# Finding the pressure that gives HgSnPb2 (Cm) a chosen lattice parameter a

Using PBEsol in SIESTA, we look for the pressure at which HgSnPb2 (Cm) reaches a lattice parameter a of 5.92 Å, allowing a deviation of 0.01 Å. We cannot choose the setting freely, because runs are possible only at 0, 1.5, 3, 4.5 and 6 GPa.

A first calculation at 0 GPa yields 6.13 Å. Our current result is too high. We know from physics that pressure usually shortens the lattice parameters. This points to 1.5 GPa as the next setting, and the calculation gives 6.02 Å. Drawing a straight line through the last two results, we expect the target near 2.9 GPa. We run the closest available setting, 3 GPa, and obtain 5.97 Å. A linear estimate based on the last two runs places the target at roughly 4.5 GPa. At 4.5 GPa, the closest setting we can use, the result is 5.92 Å. The result therefore meets the target of 5.92 Å within the tolerance, and we end the search.

All of the runs discussed so far are collected in the following table in the order they were carried out.

| pressure (GPa) | a (Å) |
|---|---|
| 0 | 6.13 |
| 1.5 | 6.02 |
| 3 | 5.97 |
| 4.5 | 5.92 |